The aim is the pressure that brings the band gap of TiSiSn2O8 (P3m1) to 4.900 eV within 0.020 eV. The calculations use HSEsol in the unnamed code. Structural relaxation had been carried out with PBEsol before the present calculations. Calculations are available only at 0, 1, 2, 3 and 4 GPa.

The first run, at 0 GPa, gives 4.817 eV. At the extreme setting the first result was too low, which leaves settings on one side only. The next run, at 1 GPa, gave 4.909 eV. With this, the search for 4.900 eV is complete after two runs.